**Locating a specified defect formation energy among aluminium vacancies**

The search covers 12 aluminium vacancies. Target: a defect formation energy of 2.192 eV, tolerance 0.300 eV. Each candidate is calculated separately with r2SCAN in VASP. Candidate maximum shifts of a host atom from earlier calculations are tabulated below.

```
candidate,crystal structure,defect,max. shift of a host atom (Å)
ScAl2InN4,P3m1,"Al vacancy (site 2 of 2), cell of 31 atoms",0.352
Al2InN3,P3m1,"Al vacancy (site 3 of 4), cell of 47 atoms",0.269
AlCu3,Pmmn,"Al vacancy, cell of 31 atoms",0.049
AlCu,C2/m,"Al vacancy (next to 6 Al and 6 Cu), cell of 29 atoms",0.132
Al2Rh,P4/mmm,"Al vacancy, cell of 23 atoms",0.119
Ti2TaNbAl12,Pmmm,"Al vacancy (site 6 of 6), cell of 31 atoms",0.076
GaAlAs2,Cm,"Al vacancy (site 1 of 3), cell of 35 atoms",0.125
AlIr3,Cu3Au type,"Al vacancy, cell of 31 atoms",0.035
Al2AsP,P3m1,"Al vacancy (site 5 of 6), cell of 47 atoms",0.285
Nb6AlIn,Pm-3,"Al vacancy, cell of 31 atoms",0.074
Al2GaInN4,Pm,"Al vacancy (site 2 of 2), cell of 31 atoms",0.347
La3Al11,Immm,"Al vacancy (12-fold site), cell of 27 atoms",0.082
```

Earlier results for aluminium vacancies show that a larger maximum shift of a host atom mostly goes with a higher defect formation energy. This guides the choice among aluminium vacancies.

Candidate 1: the Al vacancy in Nb6AlIn. Result: 4.282 eV.

To bring the value down, a crystal with a smaller maximum shift of a host atom is taken: the Al vacancy in AlIr3, at 0.035 Å. Its result is 2.227 eV.

The target of 2.192 eV is met by this crystal, and the search stops here.